This report covers a search among 13 crystals of space group Pmc2_1 for a band gap of 1.49 eV within 0.20 eV. Each candidate is calculated separately with HSE06 in the unnamed plane-wave code. The crystal structures were relaxed with r2SCAN beforehand.

Candidates and their known mean atomic masses:

```
candidate,mean atomic mass (u)
CdPbTe2,143.7
MgZnO2,30.4
CoPdGe2,77.7
CaAlNO,24.3
Al4RuOs,66.5
GaInN2,53.1
ZnCdTe2,108.2
AlCdNO,42.3
GaAlN2,31.2
Al4FeOs,59.0
MgCdTe2,98.0
HgCdTe2,142.1
ZnAlNO,30.6
```

For crystals of space group Pmc2_1, earlier results link a higher mean atomic mass to a mostly smaller band gap. The next candidate is chosen on that basis.

ZnAlNO is calculated first and gives 3.44 eV. Above target. The next candidate, CoPdGe2, has a higher mean atomic mass of 77.7 u and returns 0.00 eV. A straight line through the last two results puts the target at a mean atomic mass of about 57.3 u. Of the remaining candidates, Al4FeOs (59.0 u) is nearest. It gives 0.00 eV. Below target. The next candidate, GaAlN2, has a lower mean atomic mass of 31.2 u and returns 4.38 eV. The last two results, joined by a straight line, point to a mean atomic mass of roughly 49.5 u. Next: GaInN2 (53.1 u), result 1.59 eV. This is the crystal that was looked for, and the search ends.